## Solution: a crystal among crystals that contain tin with a set bulk modulus

Which of 12 crystals that contain tin has a bulk modulus of 124 GPa, within 7 GPa? The bulk modulus is calculated with PBEsol in VASP 6.6.1, one candidate at a time.

For each candidate the formation energy is already known from earlier calculations:

```
candidate       structure  formation energy (eV/atom)
TiNiSn       half-Heusler                      -0.594
HfSnO4             I4_1md                      -2.674
Cd2SnPbP4             I-4                       0.019
ZrGe2SnO8            C222                      -2.094
Si7GeSn2             Imm2                       0.096
BaSrTiSnO6           Pmmm                      -2.775
LiInSn       half-Heusler                      -0.243
Hf3SnO8              Immm                      -3.152
AuPdSn             I4/mmm                      -0.334
Nb4Co4Sn3Pb         P-43m                      -0.292
Ge2SnTe2Se           P3m1                      -0.206
Ru2SnSeS2              Pc                      -0.442
```

Among crystals that contain tin, a higher formation energy mostly goes with a lower bulk modulus, according to earlier results. We use this to choose the next candidate.

1. The search starts with Si7GeSn2, which gives 77 GPa.
2. The result is below the target. We therefore turn to a crystal with a lower formation energy, namely TiNiSn (-0.594 eV/atom), and obtain 138 GPa.
3. From a straight line through the two latest results, we expect the target near a formation energy of -0.436 eV/atom. The nearest remaining candidate is Ru2SnSeS2, with -0.442 eV/atom, which gives 138 GPa.
4. The value exceeds the target, which points to a crystal with a higher formation energy. Ge2SnTe2Se has -0.206 eV/atom, and its calculation gives 45 GPa.
5. A linear estimate based on the last two results points to a formation energy of about -0.406 eV/atom. We take AuPdSn, whose formation energy of -0.334 eV/atom is closest among those left, and get 129 GPa.

Since this result lies within the tolerance, this crystal is the one sought.